**Finding a suitable density of states near the Fermi level among crystals with the half-Heusler structure**

One by one, 13 crystals with the half-Heusler structure are calculated with LDA in GPAW, with the goal of finding a density of states near the Fermi level of 0.491 states/eV per atom within 0.050 states/eV per atom. Each candidate's volume per atom is known from earlier calculations. These values are shown below.

```
candidate  volume per atom (Å³)
MgCuSn                   18.690
MgNiBi                   18.888
ZnGaAu                   17.666
MgAuSb                   21.739
MgAuSn                   21.368
NbNiSi                   14.384
MgAgSn                   21.462
TiFeSb                   16.235
LiPtSi                   14.934
AlCuPt                   14.960
PtRhSi                   14.441
MgCuBi                   20.390
VNiSi                    12.939
```

For crystals with the half-Heusler structure, earlier results indicate that the density of states near the Fermi level is mostly lower where the volume per atom is larger. This relation helps in choosing which candidate to try.

For MgAuSb, the first candidate, the calculated density of states near the Fermi level is 0.176 states/eV per atom. Since the value is too low, we move to a crystal with a smaller volume per atom, namely MgNiBi at 18.888 Å³. Its result is 0.458 states/eV per atom. That crystal meets the target within the tolerance, so the search concludes here, having taken two runs.